A search over the biaxial strain in the (0001) plane for a given strain normal to the plane of Al3In2P5 (R3m)

Using GFN1-xTB in tblite, we searched for the biaxial strain in the (0001) plane at which the strain normal to the plane of Al3In2P5 (R3m) equalled -0.703 % within 0.100 %. Calculations were limited to the settings -2, -1, +1 and +2 %.

We began at -1 % and obtained 0.684 %.
The result so far was too high. Since a crystal that is stretched in a plane usually gets thinner across it, the next run used +2 %, which gave -1.312 %.
A straight line through the last two runs reached the target at about +1.1 %. The nearest available setting was +1 %, which gave -0.667 %.
This was within the tolerance of the target, and the search ended after three runs.